Selection of a crystal with a target density from crystals of space group P2/m that contain oxygen

The target is a density of 7.130 g/cm³, within 0.100 g/cm³, among 10 crystals of space group P2/m that contain oxygen. The density is obtained for one candidate at a time from r2SCAN calculations in VASP 6.6.1. The following table gives the mean atomic mass of every candidate, which is known in advance.

| candidate | mean atomic mass (u) |
|---|---|
| TiV3O8 | 27.39 |
| Mg6ZnCdO8 | 28.23 |
| IrMo3O8 | 50.67 |
| SiGe2SnO8 | 35.00 |
| ZrHf2GeO8 | 54.07 |
| Co2NiCuO4 | 38.01 |
| ZnCd5O6 | 60.29 |
| PtSnO4 | 62.96 |
| Zr3SiO8 | 35.81 |
| LaScAg2O4 | 57.95 |

Among crystals of space group P2/m that contain oxygen, a higher mean atomic mass has mostly gone with a higher density in earlier results, and the search makes use of this. The search begins with LaScAg2O4, which gives 5.843 g/cm³. The result lies below the target. Moving to a higher mean atomic mass, the next candidate is PtSnO4, at 62.96 u, and it gives 9.046 g/cm³. A straight line through the last two results puts the target at a mean atomic mass of about 59.96 u. Of those left, ZnCd5O6 comes nearest (60.29 u), and it gives 7.934 g/cm³. After three runs, no crystal satisfying the criterion has been found. The results obtained and the rule that directed the search indicate a mean atomic mass in the range from 57.95 u to 60.29 u for the wanted crystal. No candidate that has not yet been tried lies in this range. The nearest value recorded is 7.934 g/cm³, for ZnCd5O6.